### Search over strain along [010] under uniaxial stress for a given volume per atom of ZrHf3N4 (Imm2)

The question is at which strain along [010] under uniaxial stress the volume per atom of ZrHf3N4 (Imm2) comes to 11.84 Å³, within 0.02 Å³. The runs use PBE in VASP. Runs are possible only at -2, -1, 0, +1 and +2 %.

Start at 0 %. The run gives 11.79 Å³. Result so far: too low. From physics, stretching a crystal usually gives it more volume. The search therefore continues with +1 %, which gives 11.87 Å³. Settings 0 % and +1 % are neighbours. Their results bracket 11.84 Å³, but neither lies within the tolerance. No setting in between is available. Best result: +1 %, with 11.87 Å³. Estimate from a straight line: about +0.6 %.